For AuSbTe2 (R3m), the aim is a volume per atom of 25.35 Å³, within 0.05 Å³. The question is what biaxial strain in the (11-20) plane gets there, and PET-OMAD-S calculations in UPET answer it. The calculations can only be run at a fixed set of settings: -4.5, -3, -1.5 and 0 %.

A first calculation is made at 0 %. It returns 26.34 Å³. It is well established that stretching a crystal usually gives it more volume. Given that the current value is too high, -3 % is the natural next choice, and it yields 25.68 Å³. A straight line through the last two runs reaches the target at about -4.5 %. The nearest available setting is -4.5 %, which gives 25.36 Å³. With that, the target of 25.35 Å³ is met within the tolerance after three runs.